Which strain along [001] under uniaxial stress gives the target volume per atom in TiN (rock salt)

The question is what strain along [001] under uniaxial stress brings the volume per atom of TiN (rock salt) to 9.60 Å³, give or take 0.01 Å³. It is settled by MEAM calculations in LAMMPS 22 Jul 2025. Runs are possible only at -2, -1, 0, +1 and +2 %.

First run at -2 %: the result is 9.42 Å³.

The value so far is too low. Since stretching a crystal usually gives it more volume, the next setting is 0 %, on the side this points to. It gives 9.54 Å³.

A straight line through the two latest points meets the target at roughly +1.0 %. Next is +1 %, the nearest available, giving 9.60 Å³.

The result is within the tolerance. The search is complete after three runs.